Selecting from sheets that contain selenium by minimum direct gap

Among 15 sheets that contain selenium, we look for a minimum direct gap of 1.8 eV, within 0.1 eV. The minimum direct gap of each candidate is calculated in turn, with r2SCAN+rVV10 in the unnamed code. For each candidate, the mean nearest-neighbour distance is known from previous calculations. We list these values first.

\begin{tabular}{lrr}
\hline
candidate & form & mean nearest-neighbour distance (Å) \\
\hline
Ga3SeS2 & single layer & 2.352 \\
BiSbSe3 & 2 layers & 2.857 \\
Ge2SnSe3S3 & single layer & 2.493 \\
MoSe2 & 3 layers & 2.527 \\
MoSeS & 3 layers & 2.442 \\
Ge2Sb4Te7Se & single layer & 2.933 \\
Sb4Te4SeS & 2 layers & 2.800 \\
Bi3SbTe5Se & 2 layers & 2.981 \\
GeSb2Te2Se2 & single layer & 2.850 \\
GaIn3Se3S & 2 layers & 2.521 \\
GeBi2Te3Se & single layer & 2.960 \\
Sn3Se3S & single layer & 2.642 \\
GaIn5Se6 & single layer & 2.591 \\
Th2SeS5 & 2 layers & 2.509 \\
Bi2Sb2Te2SeS3 & single layer & 2.771 \\
\hline
\end{tabular}

Among sheets that contain selenium, a larger mean nearest-neighbour distance has mostly gone with a smaller minimum direct gap in earlier results. This tells us where to look first.

The first candidate is Ga3SeS2, and its minimum direct gap comes out as 2.8 eV.

To bring the result down, we pick a crystal with a larger mean nearest-neighbour distance, namely GaIn5Se6 at 2.591 Å. The calculation gives 2.1 eV.

Fitting a straight line through the last two points, we aim for a mean nearest-neighbour distance of about 2.693 Å. That leads us to Sn3Se3S (2.642 Å), which gives 0.9 eV.

After three runs, the search ends without a match. The results so far, together with the rule that guided the search, place the wanted crystal at a mean nearest-neighbour distance between 2.591 Å and 2.642 Å, but none of the untried candidates falls in that range. The closest result was that of GaIn5Se6, at 2.1 eV.